Which of 10 crystals of space group P6/mmm that contain carbon has a density of 3.789 g/cm³, within 0.300 g/cm³, is examined here with PBE in the unnamed code, the density being calculated for one candidate at a time. The table below lists the known mean atomic mass of each candidate.

| candidate | mean atomic mass (u) |
|---|---|
| HfC5 | 40 |
| ZnC4 | 23 |
| SiC2F | 18 |
| B3C | 11 |
| Ca2SiC6 | 20 |
| WSi3C2 | 49 |
| Zr5C2 | 69 |
| Ir3C2 | 120 |
| ZnAlC2N2 | 24 |
| HfIrC2 | 99 |

Earlier results indicate that, within crystals of space group P6/mmm that contain carbon, the density mostly rises with the mean atomic mass: those with a higher mean atomic mass have a higher density. The search was directed on this basis. A value of 1.821 g/cm³ is found for the first candidate, Ca2SiC6. To raise the result, a crystal with a higher mean atomic mass is selected: WSi3C2 (49 u). Its calculation yields 5.665 g/cm³. Linear estimation based on the previous two results points to a mean atomic mass of about 35 u. Accordingly, HfC5, with 40 u, is calculated next, giving 4.880 g/cm³. The last two results, joined by a straight line, indicate a mean atomic mass of approximately 27 u. The candidate closest to this, ZnAlC2N2 (24 u), gives 2.923 g/cm³. No further crystal was identified. From the results obtained so far and the rule used to guide the search, the desired crystal is expected to have a mean atomic mass between 24 u and 40 u, yet none of the remaining candidates falls in this interval. The closest value was found for ZnAlC2N2, at 2.923 g/cm³.